Strain along [110] under uniaxial stress needed for a chosen volume per atom in ZnN2O6 (Pa-3)

Question: at which strain along [110] under uniaxial stress does the volume per atom of ZnN2O6 (Pa-3) reach 11.638 Å³, within 0.005 Å³? We answer this with PBEsol calculations in VASP. The list of possible settings is fixed: -2.4, -1.6, -0.8 and 0 %. Runs at other settings are not possible.

Run 1 is at 0 % and gives 11.694 Å³.

So far the result is too high. From physics, stretching a crystal usually gives it more volume. The next setting is chosen on the side this points to. −0.8 % gives 11.666 Å³.

Drawing a straight line through the last two results gives about −1.60 %. The next run is at −1.6 %, the nearest option. The result is 11.638 Å³.

This value is close enough to the target of 11.638 Å³. The search took three runs.